Suppose a band gap of 3.40 eV is required, within 0.10 eV. Which of 9 crystals of space group C2/c provides it? We calculate candidates one at a time, using GPAW with PBE. Already available for each candidate is its mean atomic mass, as listed here.

| candidate | mean atomic mass (u) |
|---|---|
| HfTaWC3 | 96.6 |
| Ta2O5 | 63.1 |
| AgAuAs2O6 | 55.1 |
| Zn2As3I | 80.4 |
| Mg3Ga2N4 | 29.8 |
| CsGaTe2 | 114.5 |
| TiSi2O6 | 22.2 |
| NiH2SeO5 | 24.4 |
| MgTiO3 | 24.0 |

Earlier results for crystals of space group C2/c show that those with a higher mean atomic mass mostly have a smaller band gap. This guides the choice of the next candidate. For NiH2SeO5, the first candidate, the result is 1.24 eV. To bring the value up, the next candidate has a lower mean atomic mass: TiSi2O6 (22.2 u). It returns 3.40 eV. Here we have found the crystal in question, and no further run is needed.